Among crystals of four elements, a crystal with the wanted effective hole mass

Which of these 10 crystals of four elements has an effective hole mass of 0.48 mₑ, to within 0.04 mₑ? We work through them one at a time with r2SCAN+rVV10 in VASP 6.6.1.

Before starting, it helps to have the minimum direct gap of each candidate at hand. These values come from earlier calculations:

```
candidate   structure  minimum direct gap (eV)
GaB5P3N3         Amm2                     0.79
ZrSnSe3S         P3m1                     1.28
ZnGeSn2O4          Pm                     2.09
GeSb2Te3S         R3m                     0.43
AlGaAu2S4         I-4                     0.83
WMoSe2S2           Pm                     1.60
WMo3Te7Se        P3m1                     0.82
GeSnTeS           R3m                     0.46
PtSnSe2S2        P2/m                     1.36
ScGe2SbTe5       P3m1                     0.41
```

Earlier results tell us that for crystals of four elements, the effective hole mass is mostly larger when the minimum direct gap is larger. That guides the choice here.

We start with PtSnSe2S2, which gives 0.54 mₑ.

Too high. The next candidate is AlGaAu2S4, with a smaller minimum direct gap of 0.83 eV, and it gives 0.46 mₑ.

That is close enough to 0.48 mₑ, and this crystal is the one we were after.